### Finding the biaxial strain in the (110) plane that gives BaCaTi2O6 (Fm-3m) a wanted mean nearest-neighbour distance

The task: find the biaxial strain in the (110) plane at which BaCaTi2O6 (Fm-3m) has a mean nearest-neighbour distance of 2.122 Å, to within 0.001 Å. Each run is a PBEsol calculation in SIESTA 5.4.2. Keep in mind that runs can be done at 0, +1, +2 and +3 % and nowhere in between.

Start with +3 %: the result is 2.128 Å. The current value is too high. Since stretching a crystal usually moves its atoms apart, we choose +2 %, and the result is 2.125 Å. From the last two runs, a linear estimate puts the target at about +1.0 %. At +1 %, the nearest available setting, the result is 2.122 Å. This is within the tolerance, so the search stops here.